To find the biaxial strain in the (001) plane that brings the in-plane stress of Al2SnO5 (P-1) to -3.8 GPa within 0.3 GPa, runs with PBE in VASP are made at several settings. Runs could be performed at -1.6, -0.8, +0.8 and +1.6 % and at no other settings.

Starting at +0.8 %, the value obtained is 1.7 GPa. Here the value was too high, and more stretching needs more tensile stress. The next setting chosen on that basis was -1.6 %, giving -3.6 GPa. Since this is within the tolerance of the target value, the search was complete after two runs.